Which of 13 crystals that contain ruthenium has a maximum zone-centre phonon frequency without LO shift of 469.03 cm⁻¹, within 20.00 cm⁻¹? We calculate the maximum zone-centre phonon frequency without LO shift with PET-OMAD-S in UPET, one candidate at a time. Previous calculations supply the volume per atom for all candidates, which the table shows.

```
candidate,volume per atom (Å³)
GaAgPtRu (F-43m),14.6
TaV2RuCN3 (P3m1),9.4
Pt2RuTe6 (C2/m),24.1
LuRu2Si2 (I4/mmm),15.9
RuB2 (Fddd),8.8
TiTaCuRu (F-43m),14.7
CoRuSi2 (P4/mmm),11.4
TiAl2Ru (F-43m),14.3
LiCd2Ru (Heusler),16.2
RuP4 (P2_1/c),15.2
Be2PtRu (P4/mmm),10.8
Al3Ru2 (I4/mmm),13.4
AlCuRu (half-Heusler),14.7
```

Earlier results on crystals that contain ruthenium point to a trend: where the volume per atom is larger, the maximum zone-centre phonon frequency without LO shift is mostly lower. This trend guides the choice.

1. For TaV2RuCN3, our first candidate, the maximum zone-centre phonon frequency without LO shift is 702.53 cm⁻¹.
2. That is too high, so we turn to a crystal with a larger volume per atom: AlCuRu, with 14.7 Å³. It gives 291.57 cm⁻¹.
3. We need a higher value, so we choose Be2PtRu, with a smaller volume per atom of 10.8 Å³. Its result is 498.07 cm⁻¹.
4. A straight line through the last two results puts the target at a volume per atom of about 11.3 Å³. Of the candidates left, CoRuSi2 comes nearest (11.4 Å³), and it gives 471.99 cm⁻¹.

The result lies within the tolerance of the target, which makes this the crystal we seek.